For Zr2HfSe6 (C2/m), which strain along [100] under uniaxial stress gives a density of 6.328 g/cm³, within 0.005 g/cm³? I find out by running PBE+D3(BJ) calculations in VASP 6.6.1. Runs are available at 0, +0.8, +1.6 and +2.4 % and at no other setting.

I begin with +1.6 %, which yields 6.266 g/cm³. With the value too low, I look at what we know: stretching a crystal usually lowers its density. This points me to +0.8 %, and that run gives 6.298 g/cm³. By a straight line through the two most recent points, the target lies at about +0.05 %. At 0 %, the closest setting I can use, I get 6.331 g/cm³. That is close enough to 6.328 g/cm³, and the search ends.